This section determines, by PET-MAD-S 1.6 calculations in UPET, the biaxial strain in the (0001) plane that brings the volume per atom of La2Ni7 (R-3m) to 14.94 Å³ within 0.03 Å³. Only the settings -2, -1, 0, +1 and +2 % can be computed.

The first run, at -1 %, gives 14.43 Å³.

The setting +1 % is chosen next, since the value so far is too low and stretching a crystal usually gives it more volume. The calculation at +1 % gives 14.77 Å³.

The linear estimate based on the last two runs is +2.0 %. At +2 %, the nearest setting available, the result is 14.94 Å³.

The tolerance is met, and no further runs are needed. The search took three runs.